This search asks which biaxial strain in the (001) plane gives TiPtSn (half-Heusler) a minimum optical phonon frequency of 172.17 cm⁻¹, to within 0.80 cm⁻¹. Each step is a PBEsol calculation in VASP. We can compute the crystal only at -3, -1.5, 0, +1.5 and +3 %.

A first calculation at 0 % yields 184.09 cm⁻¹. We are above the target but cannot yet tell which way to move, so the next run uses +1.5 % and returns 178.48 cm⁻¹. A straight line through the last two runs reaches the target at about +3.2 %. The nearest available setting is +3 %, and it gives 172.14 cm⁻¹. This one is within the tolerance, and the search finishes.